Calculations with MACE-MPA-0 in MACE 0.3.16 were made to find at which biaxial strain in the (111) plane the mean nearest-neighbour distance of Al4AsP3 (P-43m) would come to 2.395 Å, with a tolerance of 0.001 Å. Only the settings -0.75, 0, +0.75 and +1.5 % were open to calculation.

The first run, at 0 %, gave 2.393 Å. The value obtained so far was too low. Since stretching a crystal usually moves its atoms apart, the next run used +0.75 %, which gave 2.396 Å. With this value inside the tolerance, the search was complete after two runs. Interpolated between the runs, the setting for exactly 2.395 Å came out at about +0.500 %.